Search among 15 crystals that contain magnesium for a minimum direct gap of 3.52 eV within 0.10 eV, calculating one candidate at a time with LDA in CP2K. Each candidate already has a calculated volume per atom, listed below.

```
candidate,volume per atom (Å³)
Mg3Te2Se (Imm2),30.50
La2MgTiO6 (P2_1/c),11.84
MgCN2 (I-42d),13.22
Mg3HgS4 (P-4m2),22.99
MgGeN2 (Pna2_1),11.48
MgZn3S4 (P3m1),19.57
MgSiP2 (I-42d),20.40
Mg4Se3S (Pm-3m),19.45
Mg5ZnO6 (C2/m),9.28
MgCdSe2 (P6_3mc),26.74
Mg4Te2SeS (P-42m),28.32
MgZnO2 (Pna2_1),11.65
Mg2AsBr (R-3m),22.16
CaMg2As2 (P-3m1),22.45
MgAlGaO4 (R3m),10.18
```

Among crystals that contain magnesium, a larger volume per atom has mostly gone with a smaller minimum direct gap in earlier results. The choice follows this.

Beginning with Mg4Se3S, the result is 1.65 eV. The value lies below the target, and a candidate with a smaller volume per atom is taken: Mg5ZnO6 (9.28 Å³), which gives 3.53 eV. That meets the target. The search ends with this crystal after two runs.